## Finding a crystal with a given band gap among crystals of space group P3m1

Using the unnamed code with HSE06, the band gap was computed candidate by candidate to find which of 10 crystals of space group P3m1 comes to 1.2 eV within 0.1 eV.

For reference, the table below lists the formation energy of all candidates, taken from earlier calculations.

```
candidate	formation energy (eV/atom)
Ge3Sn2C	0.455
MgHgS2	-0.903
Rb2KNb3O9	-2.534
ZrCuN2	-0.471
Al6SbAs4P	-0.552
MgZnS2	-1.262
InAu2PdSb	-0.145
MgCdS2	-1.179
TiV2MoN4	-1.059
WMoSi2C4	0.225
```

In earlier results for crystals of space group P3m1, a higher formation energy usually came with a smaller band gap. Candidates were selected with this in mind.

For MgHgS2, the first candidate, the result is 1.7 eV. The value lies above the target. The search therefore moves to Al6SbAs4P, whose formation energy of -0.552 eV/atom is higher, and obtains 1.2 eV. Because this result lies within the tolerance, this crystal is the one sought, identified after two runs.